To find the share of Y replaced by Lu at which the density of Y2Mg (R32) comes to 7.77 g/cm³ (within 0.20 g/cm³), I did a series of PBEsol calculations with VASP. Runs are possible at 0, 25, 50, 75 and 100 % and at no setting in between.

The first run, at 0 %, gave 3.97 g/cm³. After the first result came back too low at an end of the range, the search could only go one way. 50 % was next in line and returned 5.85 g/cm³.

Moving further in the same direction, to 75 %, gave 6.86 g/cm³. A straight line through the last two runs reaches the target at about 98 %. The nearest setting available is 100 %, which gave 7.90 g/cm³. This lands close enough to the target of 7.77 g/cm³, and the search ended after four runs.